## Screening crystals that contain cadmium by minimum direct gap

This search runs through 11 crystals that contain cadmium one by one. It stops at a minimum direct gap of 0.72 eV, within 0.07 eV. All calculations use PBEsol in the unnamed plane-wave code. Each candidate has a volume per atom from earlier calculations. These are listed below.

```
candidate          volume per atom (Å³)
Ca2ZnCdO4 (Pmm2)                   12.4
ZnCdSe2 (Pmn2_1)                   25.1
CdSbS2Br (C2/m)                    23.9
MgCd4Te3Se2 (R3m)                  31.4
Mg2ZnCdSe4 (P3m1)                  25.7
CdGeN2 (Pna2_1)                    13.0
Mg2CdWO6 (Imm2)                    14.9
MgCdO2 (P4/mmm)                    11.5
Ca3CdO4 (P4/mmm)                   13.4
Cd5SeS4 (R3m)                      25.4
ZnCd5Se6 (P3m1)                    27.1
```

Earlier results cover crystals that contain cadmium. In these, the minimum direct gap is mostly smaller where the volume per atom is larger. The search uses this as a guide.

1. The opening candidate, CdSbS2Br, yields 1.58 eV.
2. The result exceeds the target. So the search moves to a larger volume per atom, picking MgCd4Te3Se2 (31.4 Å³). The result is 0.26 eV.
3. Fitting a straight line to the last two points gives a volume per atom of about 28.8 Å³. ZnCd5Se6, at 27.1 Å³, is the nearest match left. It yields 0.50 eV.
4. A straight line through the last two results points to a volume per atom of roughly 23.2 Å³. Among those left, ZnCdSe2 is nearest with 25.1 Å³. Its result is 0.75 eV.

This crystal fits the requirement. No further candidates are needed.